The aim here is to find the share of Pt replaced by Ni at which PtAs2 (Pa-3) has a shear modulus of 78.2 GPa, within 1.0 GPa, using PBEsol calculations in the unnamed code. No intermediate settings are available, as runs are limited to 0, 25, 50, 75 and 100 %.

A first calculation at 0 % returns 91.7 GPa.

The first run used a setting at the end of the available range, and its result was too high. Only settings on one side therefore remain, and the next to try is 50 %, which gives 78.4 GPa.

This meets the target of 78.2 GPa within the tolerance, which concludes the search.